The question addressed here is the biaxial strain in the (001) plane needed for the in-plane stress of ZrHf2CN2 (C2) to reach −5.79 GPa within 1.00 GPa. It is answered by PBE calculations run in VASP. Calculations are available only at -2.4, -1.2, +1.2 and +2.4 %.

A first calculation at −2.4 % yields −12.99 GPa. So far the value is too low. It is known that more stretching needs more tensile stress. The next run accordingly used −1.2 % and obtained −6.28 GPa. With this result inside the tolerance, the search is complete.